Adjusting biaxial strain in the (10-10) plane to reach a target Fermi velocity for Ru (hcp)

This section determines the biaxial strain in the (10-10) plane for which the Fermi velocity of Ru (hcp) is 6.20 ×10⁵ m/s within 0.04 ×10⁵ m/s. All runs use PBE in VASP. Runs are available at -3, -1.5, 0, +1.5 and +3 % and at no intermediate or further settings.

At −3 %, the first calculation gives 6.93 ×10⁵ m/s. With the first run at the edge of the range giving too high a value, the search could only move in one direction. 0 % was therefore used next and gave 6.70 ×10⁵ m/s. The last step did not go far enough, although the direction was correct. The run at +1.5 % gives 6.46 ×10⁵ m/s. From the last two runs, a linear estimate gives roughly +3.1 %. The next run is therefore at +3 %, the nearest possible setting, and gives 6.18 ×10⁵ m/s. This is within the tolerance, so the search ends after four runs.

The runs described above are listed in the following table in order of execution.

\begin{tabular}{lr}
\hline
strain (\%) & mean Fermi velocity (×10⁵ m/s) \\
\hline
-3 & 6.93 \\
0 & 6.70 \\
1.5 & 6.46 \\
3 & 6.18 \\
\hline
\end{tabular}